### Locating the target band gap in a screen of crystals that contain titanium

Which of 8 crystals that contain titanium has a band gap of 1.89 eV, within 0.10 eV? We calculate the band gap for one candidate at a time, with PBE+D2 in Quantum ESPRESSO. The table lists the mean nearest-neighbour distance of each candidate as obtained in earlier calculations.

| candidate | mean nearest-neighbour distance (Å) |
|---|---|
| TiO2 (Fd-3m) | 1.8137 |
| Ti4C3N (Pm-3m) | 2.1501 |
| ScTiCu2 (P4/mmm) | 2.6981 |
| MgTi2O4 (spinel) | 1.9773 |
| TiN (rock salt) | 2.1201 |
| TiO2 (P3_221) | 1.8145 |
| TiBrN (Pmmn) | 2.2020 |
| SrTiN2 (P4/nmm) | 2.0646 |

Earlier results show that for crystals that contain titanium the mean nearest-neighbour distance and the band gap mostly move in opposite directions: a larger mean nearest-neighbour distance, a smaller band gap. The choice follows this rule. The first calculation, for TiO2 (P3_221), gives 3.42 eV. The result is above the target, so the next candidate has a larger mean nearest-neighbour distance. TiN, at 2.1201 Å, gives 0.00 eV. A linear estimate from the last two results places the target near a mean nearest-neighbour distance of 1.9512 Å. The closest remaining candidate is MgTi2O4, at 1.9773 Å, which gives 0.00 eV. The search has ended without a match. The results so far and the search rule put the wanted mean nearest-neighbour distance between 1.8145 Å and 1.9773 Å, but no untried candidate falls in that range. The closest result came from TiO2 (P3_221), with 3.42 eV.